# Search among crystals of three elements by density

Which of 9 crystals of three elements has a density of 5.05 g/cm³, within 0.30 g/cm³, is determined by calculating the density for one candidate at a time with PET-OMat-S in UPET. For every candidate, the mean atomic mass is available in advance, as listed here.

```
candidate              mean atomic mass (u)
MgZnSe2 (Pmn2_1)                       61.9
NbNiPt (Imm2)                         115.6
TiCoAs (half-Heusler)                  60.6
LaAl3Ni (I4mm)                         55.7
Co2AsP (P-6m2)                         55.9
NiPt3Si4 (Cm)                          94.5
VRu4Ge (P-6)                           88.0
Mg2AsP7 (P1)                           34.0
Y2PN (P4/mmm)                          55.7
```

A trend is known from earlier results for crystals of three elements: a higher mean atomic mass mostly goes with a higher density. It is applied here to guide the choice.

A value of 7.19 g/cm³ is calculated for the first candidate, Co2AsP. With the result too high, Mg2AsP7 is calculated next, as its mean atomic mass of 34.0 u is lower. The value obtained is 2.78 g/cm³. A higher mean atomic mass is sought because the last value is too low. The candidate LaAl3Ni (55.7 u) is taken and gives 4.79 g/cm³. This crystal is therefore the one sought, and the search ends after three runs.